**Finding the biaxial strain in the (100) plane at which AlCu2Ag2 (Immm) reaches a target volume per atom**

Calculations with EAM in LAMMPS are used to find the biaxial strain in the (100) plane at which the volume per atom of AlCu2Ag2 (Immm) equals 14.86 Å³ within 0.04 Å³. Only the settings -2.4, -1.2, 0, +1.2 and +2.4 % are available for calculation, and no values in between can be run.

A first run at 0 % yields 15.21 Å³. It is known that stretching a crystal usually gives it more volume. Because the current value is too high, the next run used -2.4 % and obtained 14.88 Å³. This is within the tolerance. The search is complete after two runs.